**Finding the pressure at which Si3GeO8 (C2/m) reaches a target lattice parameter a**

The question is at which pressure the lattice parameter a of Si3GeO8 (C2/m) reaches 8.45 Å, within 0.01 Å. This can be answered with calculations using PET-MAD-S 1.6 in UPET. Of all the settings one might want, only 0, 2, 4 and 6 GPa can actually be computed.

The first calculation is at 0 GPa and yields 8.47 Å. Here it helps to recall that pressure usually shortens the lattice parameters. The value is currently too high, so the next run uses 2 GPa and gives 8.45 Å. This result is close enough to 8.45 Å, and the search ends after two runs.